## Which pressure gives Li3FeN2 (Ibam) the wanted lattice parameter a

The lattice parameter a of Li3FeN2 (Ibam) was to be brought to 4.694 Å, within 0.008 Å, by choosing the pressure. Each run used PBEsol in VASP. Runs were possible only at 0, 4, 8 and 12 GPa.

A first calculation at 0 GPa returned 4.753 Å. The last value came out too high. As pressure usually shortens the lattice parameters, the appropriate side was clear, and 8 GPa produced 4.641 Å.

A linear estimate from the last two runs put the target near 4.2 GPa. The run at 4 GPa, the closest setting available, gave 4.691 Å. The result fell inside the tolerance, so no further runs were made. The search took three runs.

The table below records every run from this study in the order it was carried out.

```
pressure (GPa),a (Å)
0,4.753
8,4.641
4,4.691
```